Aim of this experiment: find the biaxial strain in the (001) plane that brings the density of Fe2Co2N (P4/mmm) to 7.83 g/cm³ (tolerance 0.02 g/cm³). Method: PBE, as implemented in Quantum ESPRESSO. The runs can only be carried out at the following settings: -1.6, -0.8, 0, +0.8 and +1.6 %.

Run 1 is made at 0 %. Result: 7.66 g/cm³. Known from physics: stretching a crystal usually lowers its density. With the current value too low, the search moves to -0.8 % and obtains 7.74 g/cm³. From a linear estimate through the two most recent runs, the target should lie at about -1.70 %. The next run is at -1.6 %, the nearest available setting, and gives 7.83 g/cm³. Since this value is within the tolerance, we stop here, after three runs.